Search among crystals of space group Pc for a crystal with a set band gap

It is to be found which of 11 crystals of space group Pc reaches a band gap of 1.8 eV to within 0.2 eV. For this, PBE0@PBE calculations in GPAW are run on one candidate at a time. The crystal structures had been relaxed with PBEsol before these calculations were made. The table below lists the known mean atomic mass of each candidate.

| candidate | mean atomic mass (u) |
|---|---|
| ZrHfSe4 | 98 |
| Al3InO6 | 29 |
| Mg2GeSnN4 | 37 |
| SnSiO4 | 35 |
| ZrHfS4 | 66 |
| Cs2H2SeSO8 | 36 |
| Ga3InO6 | 42 |
| LuTaO4 | 70 |
| Ga4As3P | 67 |
| HfSnS4 | 71 |
| Mg2SiGeN4 | 26 |

Earlier results for crystals of space group Pc show that those with a higher mean atomic mass mostly have a smaller band gap. This trend is used to guide the choice of candidates.

1. A first calculation was made for SnSiO4, giving 5.1 eV.
2. Since the result was too high, LuTaO4 was chosen next for its higher mean atomic mass of 70 u. A value of 6.3 eV was obtained.
3. With LuTaO4, the result moved in the wrong direction, contrary to the rule of thumb. The mean atomic mass alone is evidently not decisive, and the search was carried on. Since the result was too high, ZrHfSe4 was chosen next for its higher mean atomic mass of 98 u. A value of 1.8 eV was obtained.

Since this crystal meets the target, it is taken as the result of the search, which required three runs.